## Search over share of Br replaced by Se for a chosen lattice parameter a of BeBr2 (Ibam)

r2SCAN+D3(BJ) calculations in VASP are used to find the share of Br replaced by Se at which BeBr2 (Ibam) has a lattice parameter a of 5.12 Å, to within 0.02 Å. Only the settings 0, 5, 12.5 and 25 % are open for runs.

At 12.5 % the calculation gives 5.29 Å. This is too high, but one point gives no direction. Trying 5 %, which gives 5.44 Å. A straight line through the last two runs reaches the target at about 21.0 %. Nearest available setting: 25 %, giving 5.12 Å. The search ends at 25 %. Value 5.12 Å, target 5.12 Å, three runs in total.